# Matching a set value of minimum direct gap in a screen of crystals of space group P4_2/nmc

The question addressed was which of 8 crystals of space group P4_2/nmc attains a minimum direct gap of 4.783 eV, within 0.100 eV. The minimum direct gap was calculated successively for single candidates, using PBE with VASP.

From earlier calculations, the following values of formation energy are available for the candidates.

| candidate | formation energy (eV/atom) |
|---|---|
| ZrO2 | -3.423 |
| HfS2 | -1.301 |
| Li6CdO4 | -1.705 |
| Li6HgO4 | -1.563 |
| TiO2 | -2.932 |
| ZrSe2 | -1.085 |
| Li6ZnO4 | -1.814 |
| HfO2 | -3.514 |

Earlier results for crystals of space group P4_2/nmc show that those with a higher formation energy mostly have a smaller minimum direct gap. This is used to guide the choice of candidates.

The search was started with ZrSe2. Its minimum direct gap was found to be 0.538 eV. The value falls short of the target. Accordingly, ZrO2, whose formation energy is lower at -3.423 eV/atom, was calculated next and yielded 4.115 eV. Since the last result was too low, a candidate with a lower formation energy was taken. For HfO2 (-3.514 eV/atom), 4.756 eV was obtained. This crystal meets the tolerance and is recorded as the result of the search, which required three runs.